# Mean nearest-neighbour distance of HfN (rock salt) as a function of share of N replaced by C

The share of N replaced by C is sought at which HfN (rock salt) has a mean nearest-neighbour distance of 2.2776 Å, with a tolerance of 0.0030 Å. Calculations with PBE in VASP 6.6.1 decide the question. The set of permitted settings is restricted to 0, 33.3, 66.7 and 100 %.

The first run, at 66.7 %, gives 2.2973 Å. This is too high. A single run does not show the direction of change, so a second run is made at 100 %, giving 2.3235 Å. A straight line through the last two runs reaches the target at about 42 %. The nearest available setting is 33.3 %, which gives 2.2759 Å. The result, 2.2759 Å at 33.3 %, lies within the tolerance. The search ends after three runs.